Target: a mean nearest-neighbour distance of 2.94 Å, within 0.04 Å, among 12 crystals that contain silver. Candidates are run one by one with r2SCAN in VASP 6.6.1.

Known mean atomic masses of the candidates:

```
candidate           mean atomic mass (u)
Ca3Ag3SbP2 (P-6)                   69.73
CuAg3Ge2S6 (P1)                    60.40
AgAuI2 (I4/mcm)                   139.66
Ag3SiP7 (P2_1/m)                   51.68
In2CoAg3O6 (C2/m)                  59.01
Cu3Ag9Sn4 (Pm)                    102.27
InCuAgSn (Pmn2_1)                 101.24
In2Ag9Sn (P-3m1)                  109.93
GaAgO2 (P6_3/mmc)                  52.40
CuAgPt2 (P4/mmm)                  140.39
In3AgP2Se2 (P-4m2)                 84.03
KAgF2 (P-3m1)                      46.24
```

The choice is guided by earlier results for crystals that contain silver: where the mean atomic mass is higher, the mean nearest-neighbour distance is mostly larger as well. For InCuAgSn, the first candidate, the result is 2.70 Å. Too low. Next comes AgAuI2, with a higher mean atomic mass of 139.66 u, giving 2.98 Å. With this result the search is complete: this crystal meets 2.94 Å.